We search 11 films that contain strontium for a minimum direct gap of 0.919 eV, within 0.100 eV. Each candidate is calculated in turn with PBEsol in the unnamed code.

The table below lists the mean nearest-neighbour distance of each candidate from earlier calculations.

```
candidate         crystal structure                     film  mean nearest-neighbour distance (Å)
SrN6(010)                      Fddd                   14.4 Å                                1.382
SrCu2SiS4(100)                I-42m                    9.2 Å                                2.272
SrCa2F6(10-10)                P-3m1                    6.8 Å                                2.230
SrZnCdAs2(11-20)               P3m1                    4.3 Å                                2.626
Sr2MgSb2(100)                Cmc2_1                    7.1 Å                                2.975
SrW2O6(010)                    C2/m                    8.8 Å                                1.918
SrO2(100)                      Cmcm                   10.3 Å                                1.806
KSrCO3F(11-20)                P-6m2                    7.8 Å                                1.823
SrCaTe2(110)                 P4/mmm                   19.4 Å                                3.186
Sr2Au2AsP(11-20)              P-6m2                    8.8 Å                                2.651
Sr2SeO3(100)                      –  10 Å, Se at the surface                                1.954
```

Earlier results for films that contain strontium show that those with a larger mean nearest-neighbour distance mostly have a smaller minimum direct gap. This guides the choice.

The search begins with SrO2(100). The calculated minimum direct gap is 2.542 eV.

The value is above the target, so we pick a larger mean nearest-neighbour distance. SrCu2SiS4(100) has 2.272 Å and gives 1.345 eV.

Drawing a straight line through the last two results gives a mean nearest-neighbour distance near 2.438 Å. Next is SrZnCdAs2(11-20), with 2.626 Å. It gives 1.079 eV.

Linear estimate: a mean nearest-neighbour distance of about 2.839 Å. Nearest candidate left: Sr2MgSb2(100), with 2.975 Å. Result: 0.306 eV.

A linear estimate from the last two results gives a mean nearest-neighbour distance of about 2.698 Å. The closest remaining candidate is Sr2Au2AsP(11-20) (2.651 Å), which gives 0.442 eV.

Result: none found. The search rule and the data collected place the mean nearest-neighbour distance of the wanted crystal between 2.626 Å and 2.651 Å. Every candidate not yet tried lies outside this range. The closest value was SrZnCdAs2(11-20)'s, at 1.079 eV.